The aim is to find the biaxial strain in the (001) plane at which Zr2TiWSi4 (Pm) has a volume per atom of 15.798 Å³ (tolerance 0.020 Å³). Calculations were run with PBEsol in VASP 6.6.1. The available settings are limited to 0, +0.75, +1.5 and +2.25 %.

At 0 %, the starting point, the result is 15.682 Å³. The current value is too low, and stretching a crystal usually gives it more volume. The search therefore continued with +1.5 %, which produced 15.928 Å³. The last two runs, joined by a straight line, point to about +0.71 %. Taking the nearest available setting, +0.75 %, gives 15.805 Å³. The result falls within the tolerance, which completes the search.

The table below lists every run described above, in the order in which they were carried out.

<table>
<tr><th>strain (%)</th><th>volume per atom (Å³)</th></tr>
<tr><td>0</td><td>15.682</td></tr>
<tr><td>1.5</td><td>15.928</td></tr>
<tr><td>0.75</td><td>15.805</td></tr>
</table>